Finding the strain along [110] under uniaxial stress at which PbS (rock salt) reaches a target density

Exercise: at which strain along [110] under uniaxial stress does the density of PbS (rock salt) reach 7.34 g/cm³, within 0.01 g/cm³? Calculations with PW91 in GPAW answer this. Runs are possible only at 0, +1.5, +3 and +4.5 %.

At 0 %, the first run gives 7.38 g/cm³. So far the result is too high, and stretching a crystal usually lowers its density. This points to +1.5 %, which gives 7.34 g/cm³. This matches 7.34 g/cm³ within the tolerance, which ends the search.